This part of the data set records a search for the pressure that brings the density of ZnSiN2 (P3m1) to 4.956 g/cm³, to within 0.006 g/cm³, using calculations with PET-OMAD-S+D3(BJ) in UPET. Because runs are possible only at 0, 1.5, 3 and 4.5 GPa, any setting outside this list lies beyond what the data set can address.

A first calculation at 0 GPa returns 4.918 g/cm³. The result up to here was too low. Given that pressure raises the density, the appropriate next setting was 3 GPa, and it gave 4.993 g/cm³. A straight line through the last two runs reaches the target at about 1.5 GPa. The nearest available setting is 1.5 GPa, and the run there gives 4.956 g/cm³. That result lies close enough to the target of 4.956 g/cm³, and no further runs were needed.